Goal: find the biaxial strain in the (001) plane at which the volume per atom of TiWO5 (Amm2) reaches 12.91 Å³, within 0.04 Å³. Calculations with vdW-DF-C09 in SIESTA 5.4.2 answer this. Runs are possible only at -2.4, -1.2, 0, +1.2 and +2.4 %.

Starting at -1.2 %: 12.72 Å³. Next run: +1.2 %, chosen because the value is too low and stretching a crystal usually gives it more volume. It gives 13.14 Å³. By a straight line through the last two points, the target lies at about -0.1 %. The run at 0 %, the closest setting available, gives 12.92 Å³. Close enough to 12.91 Å³, and the search stops here.